# Screening films with (110) faces that contain oxygen for a target ionisation energy

Here we search for an ionisation energy of 7.71 eV, within 0.09 eV, among 12 films with (110) faces that contain oxygen. Candidates are calculated one at a time with PBE in VASP 6.6.1.

From earlier calculations we already know the band gap of every candidate. Here they are:

| candidate | crystal structure | film | band gap (eV) |
|---|---|---|---|
| MgCdO2(110) | P4/mmm | 6.9 Å | 0.4 |
| ZrSiO4(110) | I4_1/amd | 7.1 Å | 4.1 |
| Mg3ZnO4(110) | P4/mmm | 4.3 Å | 2.2 |
| CaO(110) | rock salt | 3.4 Å | 2.3 |
| Ba2ZnMoO6(110) | Fm-3m | 8.7 Å | 1.6 |
| SnPbO2(110) | Imma | 7.9 Å | 1.4 |
| LiBO2(110) | I-42d | 4.5 Å | 5.0 |
| BaSrO2(110) | P4/mmm | 13.6 Å | 2.0 |
| MgO(110) | rock salt | 4.5 Å | 1.2 |
| CaSeO3(110) | Pnma | 7.8 Å | 4.1 |
| Li2O(110) | antifluorite | 14.7 Å | 3.4 |
| Mg2SO(110) | P4/mmm | 9.7 Å | 3.1 |

Earlier results tell us something useful here: among films with (110) faces that contain oxygen, the ionisation energy is mostly higher when the band gap is larger. The choice of candidates follows this trend.

First we calculate CaO(110) and obtain 3.82 eV.

That is too low, so the next candidate should have a larger band gap: ZrSiO4(110), with 4.1 eV. It gives 7.76 eV.

This lies within the tolerance of the target, so we have found our crystal.